Target: a formation energy of −0.3272 eV/atom for LiNO3 (R-3c), within 0.0600 eV/atom. The setting varied is share of O replaced by S, and the formation energy is calculated with LDA using VASP. Runs are available only at 0, 16.7, 50, 83.3 and 100 %.

At 16.7 %, the starting point, the result is −1.1039 eV/atom. Too low. With only one point the direction is unclear, so 83.3 % was tried next, giving −0.3645 eV/atom. This lies within tolerance of the target of −0.3272 eV/atom, and the search ends after two runs.